The aim was to identify the thickness of a film with (11-20) faces at which GaAlAs2 (P3m1) has a mean nearest-neighbour distance of 2.4349 Å, within 0.0020 Å. To this end, r2SCAN calculations were carried out with the unnamed code. Runs can be performed only at the settings 4, 8, 12 and 16 Å, and no intermediate values are accessible.

The first calculation, performed at 12 Å, yielded 2.4290 Å.
As the result fell short of the target and one run does not indicate the direction, a second calculation was performed at 4 Å, yielding 2.3874 Å.
As the last step had been taken in the wrong direction, the setting was changed to 16 Å on the opposite side, where 2.4351 Å was obtained.
The deviation from the target of 2.4349 Å is smaller than the tolerance, and the search was stopped at this point.